The task is to find, among 11 crystals of space group P-31m, a crystal whose maximum zone-centre phonon frequency without LO shift is 597.49 cm⁻¹ to within 4.00 cm⁻¹. I run r2SCAN calculations in the unnamed code for one candidate after another.

I start from the mean nearest-neighbour distance of each candidate, known from earlier calculations:

| candidate | mean nearest-neighbour distance (Å) |
|---|---|
| Mn2FeP6C6 | 1.7109 |
| CaSb2O6 | 2.0387 |
| CaCo2O6 | 1.8780 |
| Li2NbF6 | 1.9923 |
| Mn2ZnO6 | 1.8778 |
| SrSb2O6 | 2.0567 |
| BaSb2O6 | 2.0773 |
| SrBi2O6 | 2.1626 |
| PbSb2O6 | 2.0613 |
| SrRu2O6 | 1.9962 |
| Mg5ZnTe6 | 2.9422 |

Among crystals of space group P-31m, a larger mean nearest-neighbour distance mostly goes with a lower maximum zone-centre phonon frequency without LO shift, as earlier results show. This tells me which candidate to try. I start with Mn2ZnO6, whose maximum zone-centre phonon frequency without LO shift comes out as 653.33 cm⁻¹. Too high, so the next candidate should have a larger mean nearest-neighbour distance. I pick Li2NbF6, with 1.9923 Å, which gives 596.38 cm⁻¹. This candidate is the one I wanted, found after two runs.